### Candidates for a given maximum zone-centre phonon frequency without LO shift among crystals that contain antimony

It is to be found which of 11 crystals that contain antimony reaches a maximum zone-centre phonon frequency without LO shift of 115.00 cm⁻¹ to within 20.00 cm⁻¹. For this, LDA calculations in the unnamed code are run on one candidate at a time. Values of mean nearest-neighbour distance from earlier calculations are given below for each candidate.

```
candidate   structure  mean nearest-neighbour distance (Å)
CoSb6Se2        P-62m                                2.826
Al6Sb3As2P       P3m1                                2.490
InCo4Sn2Sb     I4/mmm                                2.493
Li2TaSbO6        C2/m                                1.982
InNi4Sn2Sb     I4/mmm                                2.554
AlGa3SbN3        Pmm2                                2.008
La2RuSbO6       Fm-3m                                2.159
ZnSb2            Pa-3                                2.713
K3Sb            Fm-3m                                3.546
CoSb6S2         P-62m                                2.800
Ga3BSbP3         Pmm2                                2.261
```

Earlier results for crystals that contain antimony show that those with a larger mean nearest-neighbour distance mostly have a lower maximum zone-centre phonon frequency without LO shift. This trend is used to guide the choice of candidates.

1. A first calculation was made for AlGa3SbN3, giving 719.27 cm⁻¹.
2. Since the result was too high, CoSb6Se2 was chosen next for its larger mean nearest-neighbour distance of 2.826 Å. A value of 184.93 cm⁻¹ was obtained.
3. That is too high, so the next candidate should have a larger mean nearest-neighbour distance: K3Sb, with a mean nearest-neighbour distance of 3.546 Å. It gives 122.36 cm⁻¹.

This is the crystal that was looked for, and no further candidates are examined. In total, three runs were required.